At which strain along [0001] under uniaxial stress does the volume per atom of VCoNiSi3 (R3m) come to 13.11 Å³, within 0.01 Å³? Calculations with r2SCAN in the unnamed plane-wave code answer this. Runs are available only at the following settings: 0, +1.2, +2.4 and +3.6 %.

The search starts at 0 %, which gives 12.94 Å³.

Going to +2.4 % is the natural next step, because the value is too low and stretching a crystal usually gives it more volume. The run at +2.4 % gives 13.11 Å³. That is within the tolerance of the target, so the search ends after two runs in total.